# Pressure as a means of setting the lattice parameter a of Ba2PbO4 (I4/mmm)

Using UPET with PET-OMat-S, we determine the pressure at which the lattice parameter a of Ba2PbO4 (I4/mmm) comes to 4.210 Å, allowing a tolerance of 0.010 Å. Runs are limited to 0, 5, 10, 15 and 20 GPa, and no intermediate settings are available.

A first calculation is made at 10 GPa and gives 4.236 Å.

So far the value is too high. It is known that pressure usually shortens the lattice parameters. The search therefore moves to 15 GPa, which gives 4.179 Å.

The target of 4.210 Å falls between the results obtained for 10 GPa and 15 GPa, two adjacent settings, and both miss it by more than the tolerance. The search therefore ends with 10 GPa as the closest setting, at 4.236 Å. A straight line through the two results reaches the target near 12.3 GPa.